## A survey of crystals with the fcc structure for a target Debye temperature

Which of 11 crystals with the fcc structure attains a Debye temperature of 218.6 K, within a tolerance of 10.0 K? Candidates are calculated in turn, at the rev-vdW-DF2 level in CP2K. The mean nearest-neighbour distance of every candidate is already known from previous calculations. The values are as follows.

| candidate | mean nearest-neighbour distance (Å) |
|---|---|
| Pd | 2.777 |
| Mn | 2.473 |
| Tc | 2.729 |
| Hf | 3.154 |
| Cu | 2.565 |
| Ti | 2.888 |
| Pt | 2.797 |
| Ag | 2.913 |
| Al | 2.862 |
| Re | 2.755 |
| Au | 2.917 |

Among crystals with the fcc structure, a larger mean nearest-neighbour distance has generally gone together with a lower Debye temperature in earlier results. The search makes use of this.

The calculation for Mn, the first candidate, yields 581.0 K. Being too high, the result points towards a larger mean nearest-neighbour distance. The choice falls on Au (2.917 Å), which gives 141.7 K. Joining the last two results by a straight line suggests a mean nearest-neighbour distance near 2.839 Å. Among those left, Al (2.862 Å) is the nearest and gives 411.0 K. On a linear estimate from the last two results, the target corresponds to a mean nearest-neighbour distance of roughly 2.901 Å. The closest remaining candidate is Ag, at 2.913 Å, which yields 221.4 K. This is the crystal that was looked for, and no further candidates need be examined.